The longitudinal speed of sound of crystals that contain carbon: a screening

This search goes through 13 crystals that contain carbon to find a longitudinal speed of sound of 8.605 km/s, within 0.200 km/s. We calculate the longitudinal speed of sound with SevenNet-0 in SevenNet 0.13.0 for one crystal at a time.

Each candidate comes with a known mean atomic mass, as listed below:

```json
[
  {"candidate": "NbAl4C4", "structure": "P-3m1", "mean atomic mass (u)": 27.65},
  {"candidate": "CsLuC2O6", "structure": "C2/c", "mean atomic mass (u)": 42.79},
  {"candidate": "Zr2Hf2C", "structure": "P4/mmm", "mean atomic mass (u)": 110.29},
  {"candidate": "Zr2TlC", "structure": "P6_3/mmc", "mean atomic mass (u)": 99.71},
  {"candidate": "MoC", "structure": "WC type", "mean atomic mass (u)": 53.98},
  {"candidate": "Hf2MoCN2", "structure": "P-3m1", "mean atomic mass (u)": 82.16},
  {"candidate": "TaNbC2", "structure": "Imma", "mean atomic mass (u)": 74.47},
  {"candidate": "TiNb2CN2", "structure": "P-6m2", "mean atomic mass (u)": 45.62},
  {"candidate": "Zr2NbCN2", "structure": "P-3m1", "mean atomic mass (u)": 52.56},
  {"candidate": "TaW2MoC4", "structure": "Pmm2", "mean atomic mass (u)": 86.58},
  {"candidate": "HgSnCO", "structure": "R3m", "mean atomic mass (u)": 86.83},
  {"candidate": "Ta3VC4", "structure": "Pm-3m", "mean atomic mass (u)": 80.23},
  {"candidate": "Nb3Mo2C2N3", "structure": "Amm2", "mean atomic mass (u)": 53.67}
]
```

The choice follows a trend from earlier results for crystals that contain carbon: those with a higher mean atomic mass mostly have a lower longitudinal speed of sound.

Starting with Nb3Mo2C2N3, we find a longitudinal speed of sound of 7.459 km/s. The result lies below the target. We therefore turn to TiNb2CN2, whose mean atomic mass of 45.62 u is lower, and obtain 8.174 km/s. The last two points, on a straight line, place the target near a mean atomic mass of 40.77 u. We choose CsLuC2O6, whose mean atomic mass of 42.79 u comes closest, and obtain 3.560 km/s. The value for CsLuC2O6 moves the wrong way. Clearly the mean atomic mass is not all that counts. A lower mean atomic mass should raise the value, so we try NbAl4C4 (27.65 u) and find 8.609 km/s. So the search ends here, with the crystal it looks for.